Which of these 10 crystals that contain gallium has an effective electron mass of 0.26 mₑ, give or take 0.02 mₑ? We go through them one by one, computing the effective electron mass with LAK in VASP.

From earlier calculations we already know the minimum direct gap of each candidate, which is listed here:

| candidate | minimum direct gap (eV) |
|---|---|
| GaAlN2 (P3m1) | 3.65 |
| AlGa2BN4 (Pm) | 3.67 |
| La2ScGaO6 (Fm-3m) | 3.65 |
| Ga2InB2As5 (I-4m2) | 0.64 |
| Al3GaSbAs3 (Ima2) | 1.05 |
| GaInAsP (P-4m2) | 1.02 |
| ScGa2BN4 (Pm) | 2.81 |
| AlGa3Sb4 (Cm) | 0.37 |
| YSc2Ga2N5 (R3m) | 2.03 |
| Ga5As4P (I-4m2) | 1.27 |

Earlier results for crystals that contain gallium show that a larger minimum direct gap mostly goes with a larger effective electron mass, and we use that to pick the next candidate.

We start with Ga5As4P, and its effective electron mass comes out as 0.07 mₑ. The value is too low. The next choice is therefore ScGa2BN4, which has a larger minimum direct gap of 2.81 eV, and its result is 0.27 mₑ. So the search stops here, since this crystal is the one we were after, found after two runs.